# Determination of the strain along [010] under uniaxial stress that yields a target volume per atom in TaNb2VO10 (Pm)

For TaNb2VO10 (Pm), the strain along [010] under uniaxial stress is sought that yields a volume per atom of 13.689 Å³, with a tolerance of 0.010 Å³. Answers are obtained from PBE calculations carried out with VASP 6.6.1. The set of settings at which runs were possible comprises -2.4, -1.2, 0, +1.2 and +2.4 % and no others.

The search starts at 0 % and returns 13.807 Å³. The value obtained so far is too high. Since stretching a crystal usually gives it more volume, the next run used -1.2 %, which gave 13.745 Å³.

From a linear estimate through the last two points, the target is expected near -2.3 %. We therefore run at -2.4 %, the closest available setting, and obtain 13.688 Å³. This falls within the tolerance, and the search is accordingly concluded.